## Search among crystals that contain tellurium for a set volume per atom

The aim is to find which of 14 crystals that contain tellurium has a volume per atom of 29.9 Å³, to within 0.5 Å³. The volume per atom is calculated for one candidate at a time with PBE in VASP 6.6.1.

The mean atomic mass of each candidate is already known and is listed below.

| candidate | structure | mean atomic mass (u) |
|---|---|---|
| SnTe2 | rutile | 124.6 |
| Ge2Te3O | R-3m | 90.7 |
| ScInTeSe | P1 | 91.6 |
| Mg5Te | R32 | 41.5 |
| Na3TlTe2 | R3m | 88.1 |
| Pb2Te | antifluorite | 180.7 |
| GeSnTe3 | R3c | 114.8 |
| ScGa3Te | P-6m2 | 76.3 |
| CdPdTe6 | R-3 | 123.1 |
| Cd3Te | Cu3Au type | 116.2 |
| Mg3CdTe4 | P-43m | 87.0 |
| Be7Te | P6/mmm | 23.8 |
| Bi2Te | I4_1/amd | 181.9 |
| CdTe | CsCl type | 120.0 |

Candidates are picked using a trend seen in earlier results for crystals that contain tellurium, where a higher mean atomic mass mostly goes with a larger volume per atom. Bi2Te is tried first and gives 36.1 Å³. Too high, so CdPdTe6 is chosen next for its lower mean atomic mass of 123.1 u. Its result is 30.1 Å³. With this result the crystal sought has been found, and the search ends.